Suppose we want the lattice parameter c of Nd2FeCoO6 (P4/mmm) to be 7.29 Å, give or take 0.01 Å. What pressure is needed? Calculations with PBEsol, using VASP 6.6.1, will tell us. You cannot pick any setting you like, though. A run can be carried out at 0, 5, 10 and 15 GPa only.

We begin at 0 GPa, which gives 7.44 Å. With the value currently too high, we can use the fact that pressure usually shortens the lattice parameters. This points us to 5 GPa, which gives 7.38 Å.

Since the last step did not go far enough, we carry on in the same direction to 10 GPa and obtain 7.32 Å. That step was in the right direction but fell short, so we continue to 15 GPa, which gives 7.29 Å. That falls within the tolerance, and the search is complete.